To find the strain along [0001] under uniaxial stress that gives ScNi6AsP3 (P-6m2) a density of 6.820 g/cm³ within 0.006 g/cm³, I ran a series of PBE calculations with VASP. Only a fixed set of settings could be run, namely -2.4, -1.2, 0, +1.2 and +2.4 %.

At +1.2 %, the first calculation yielded 6.764 g/cm³. The last result was too low, and because stretching a crystal usually lowers its density, the following run used 0 %. It returned 6.794 g/cm³. From a straight line through the previous two runs, I estimated about -1.0 %. The nearest setting available was -1.2 %, where the value came out as 6.821 g/cm³. With this value inside the tolerance, I ended the search, having made three runs.